For ZnBe3O4 (Amm2), the mean nearest-neighbour distance is to be brought to 1.6690 Å, within 0.0005 Å, by choosing the strain along [100] under uniaxial stress. Calculations with PBE in VASP 6.6.1 at different settings settle the question. Here the available settings are -2.25, -1.5, -0.75 and 0 %, and results exist for no others.

Starting at -0.75 %, the result is 1.6656 Å. We know that stretching a crystal usually moves its atoms apart. With the value so far too low, this tells us to continue with 0 %, and that run yields 1.6692 Å.

With this result inside the tolerance, the search is finished. Interpolating between the runs, we estimate that a value of exactly 1.6690 Å would lie at about -0.042 %.